For Li2HCl (R-3m), we look for the biaxial strain in the (0001) plane that gives a band gap of 4.034 eV (within 0.006 eV). Calculations with vdW-DF-cx in VASP 6.6.1 will tell us. Keep in mind that we cannot pick any setting we like. Runs exist for 0, +1, +2 and +3 % and nothing else.

We begin with a run at 0 %. It returns 4.114 eV. The first run sat at the edge of the available settings. Its result was too high, so every remaining candidate lies on one side. We try +1 % and get 4.075 eV. A linear estimate from the last two runs puts the target near +2.1 %. We take the closest setting we have, +2 %. The result is 4.035 eV. This is close enough to the target of 4.034 eV. We stop here.